Screening of crystals of space group C2/m for a specified mean nearest-neighbour distance

To determine which of 9 crystals of space group C2/m has a mean nearest-neighbour distance of 2.17 Å (tolerance 0.03 Å), successive PBEsol calculations were performed in VASP, one candidate at a time. The mean atomic mass of every candidate is known in advance and is given in the following table.

| candidate | mean atomic mass (u) |
|---|---|
| Hf4Al6AgAu | 98.4 |
| CaZrCo4Si4 | 47.9 |
| Y4SiO8 | 39.4 |
| SiGeSn | 73.1 |
| TaAl6W | 65.8 |
| TaNb4C5 | 61.3 |
| ZrTaCo4Si4 | 62.0 |
| Ga2O3 | 37.5 |
| Ru3PbO8 | 53.2 |

Earlier data for crystals of space group C2/m suggest that the mean atomic mass and the mean nearest-neighbour distance vary together: where the mean atomic mass is higher, the mean nearest-neighbour distance is mostly larger as well. The choice of candidates followed this pattern.

The search started with TaAl6W, yielding 2.69 Å. The result lies above the target. The next candidate, Ga2O3, has a lower mean atomic mass (37.5 u) and gave 1.87 Å. Linear estimation from the two most recent results points to a mean atomic mass of about 47.9 u. Among the remaining crystals, CaZrCo4Si4, with 47.9 u, is closest and gave 2.35 Å. Fitting a straight line to the last two results suggests a mean atomic mass of roughly 44.0 u. Y4SiO8, at 39.4 u, is the closest of the candidates left and gave 2.02 Å. On the basis of the results obtained so far and the rule that guided the search, the sought crystal should have a mean atomic mass between 39.4 u and 47.9 u. None of the untried candidates falls within this range. The closest value found was that of Y4SiO8, at 2.02 Å.